### Au (hcp): maximum zone-centre phonon frequency without LO shift against biaxial strain in the (11-20) plane

We search for the biaxial strain in the (11-20) plane that brings the maximum zone-centre phonon frequency without LO shift of Au (hcp) to 139.10 cm⁻¹. The tolerance is 0.80 cm⁻¹. All runs use PBE in VASP. The settings available for runs are -1.6, -0.8, 0, +0.8 and +1.6 %, and no others.

At 0 %, the first run yields 131.58 cm⁻¹. The value is too low. With one point the direction is unclear. At +1.6 %, the second run gives 123.76 cm⁻¹. Drawing a straight line through the last two results gives about -1.54 %. The nearest setting we can use is -1.6 %. There the value is 139.51 cm⁻¹. This result meets the target. The search stops after three runs.